Among 13 lanthanum vacancies in crystals that contain oxygen, we are looking for a defect formation energy of 12.79 eV, within 0.09 eV, calculating one candidate after another with PBEsol in the unnamed code.

Here is the maximum shift of a host atom of every candidate, as found in earlier calculations.

<table>
<tr><th>candidate</th><th>crystal structure</th><th>defect</th><th>max. shift of a host atom (Å)</th></tr>
<tr><td>LaScO3</td><td>Pnma</td><td>La vacancy, cell of 39 atoms</td><td>0.52</td></tr>
<tr><td>LaTaSi2O8</td><td>I-4m2</td><td>La vacancy, cell of 47 atoms</td><td>0.14</td></tr>
<tr><td>LiLa2FeO6</td><td>R-3</td><td>La vacancy, cell of 39 atoms</td><td>0.17</td></tr>
<tr><td>NaLaZr2O6</td><td>Imm2</td><td>La vacancy, cell of 39 atoms</td><td>0.53</td></tr>
<tr><td>La2Ti2O7</td><td>Fd-3m</td><td>La vacancy, cell of 43 atoms</td><td>0.24</td></tr>
<tr><td>LaTaO4</td><td>C2/c</td><td>La vacancy, cell of 23 atoms</td><td>0.28</td></tr>
<tr><td>Ba2LaNbO6</td><td>C2/m</td><td>La vacancy, cell of 39 atoms</td><td>0.42</td></tr>
<tr><td>La2O3</td><td>Ia-3</td><td>La vacancy (site 2 of 2), cell of 39 atoms</td><td>0.48</td></tr>
<tr><td>LaGaO3</td><td>Imma</td><td>La vacancy, cell of 29 atoms</td><td>0.26</td></tr>
<tr><td>La3YO6</td><td>P3m1</td><td>La vacancy (site 1 of 3), cell of 39 atoms</td><td>1.20</td></tr>
<tr><td>La2LuYO6</td><td>Pm</td><td>La vacancy (site 1 of 2), cell of 29 atoms</td><td>0.76</td></tr>
<tr><td>LaOF</td><td>R-3m</td><td>La vacancy, cell of 23 atoms</td><td>0.24</td></tr>
<tr><td>La5YO9</td><td>Cm</td><td>La vacancy (site 1 of 5), cell of 44 atoms</td><td>0.95</td></tr>
</table>

For lanthanum vacancies in crystals that contain oxygen, past results suggest that a lower defect formation energy usually comes with a larger maximum shift of a host atom. We pick candidates with that in mind. The search opens with the La vacancy in La3YO6. Its defect formation energy is 12.38 eV. To bring the value up to the target, we chose a crystal with a smaller maximum shift of a host atom, namely the La vacancy in La5YO9 at 0.95 Å. The result is 12.48 eV. Going by a linear estimate from the last two results, the target lies at a maximum shift of a host atom of about 0.18 Å. The best match left is the La vacancy in LiLa2FeO6 at 0.17 Å, giving 12.81 eV. This is the one we were looking for, found after three runs.